The aim is to find the biaxial strain in the (100) plane at which the Fermi velocity of TaWC2 (P4/mmm) reaches 8.014 ×10⁵ m/s, within 0.060 ×10⁵ m/s. This is determined by calculations with r2SCAN in VASP. Calculations are available only at the following settings: 0, +1.2, +2.4 and +3.6 %.

At +1.2 %, the starting point, the calculation returns 8.432 ×10⁵ m/s.

As the value is too high and its dependence on the setting is not yet known, the next run is made at +2.4 %, with the result 8.027 ×10⁵ m/s. This result is within the tolerance, and the search ends after two runs.